**What thickness of a film with (001) faces brings the work function of VNi2 (Immm) to a target value**

To find the thickness of a film with (001) faces at which the work function of VNi2 (Immm) comes to 5.275 eV (within 0.002 eV), I ran LDA calculations in Quantum ESPRESSO. Keep in mind that calculations could only be done for 3.7, 7.4, 11.1 and 14.8 Å.

A first run at 14.8 Å yields 5.271 eV. With the first run at the end of the range already too low, the search could only move one way. Running 7.4 Å gave 5.280 eV. Between 7.4 Å and 14.8 Å the target is crossed, so 11.1 Å comes next. That gives 5.276 eV. Close enough: the result is within tolerance, and three runs were needed in total.